Target: a transverse speed of sound of 7.561 km/s for SiC (wurtzite), within 0.004 km/s. The pressure is varied. Runs use PBEsol in Quantum ESPRESSO. Runs are available only at 0, 5, 10 and 20 GPa.

Run 1 at 10 GPa gives 7.538 km/s.

The value is below the target. With one run the direction is not known, so the second run is at 0 GPa. Result: 7.573 km/s.

A linear estimate from the last two runs puts the target at about 3.4 GPa. The next run is at 5 GPa, the nearest setting. Result: 7.559 km/s.

This is within the tolerance. The search ends.